This search targets a strain normal to the plane of −1.16 %, within 0.10 %, for In3Pt3Sn2 (Pmm2). The variable is the biaxial strain in the (100) plane, and MACE-MPA-0 calculations in MACE 0.3.16 supply each value. Runs are available at -1, -0.5, +0.5 and +1 % and at no other settings.

A first run at −1 % returns 1.71 %. The current result is too high, and a crystal that is stretched in a plane usually gets thinner across it. The next run therefore uses +0.5 % and yields −0.60 %.

From the last two runs, a linear estimate gives about +0.86 %. The nearest setting we can use is +1 %, which yields −1.22 %. This meets the target of −1.16 % within the tolerance, so no further runs are needed.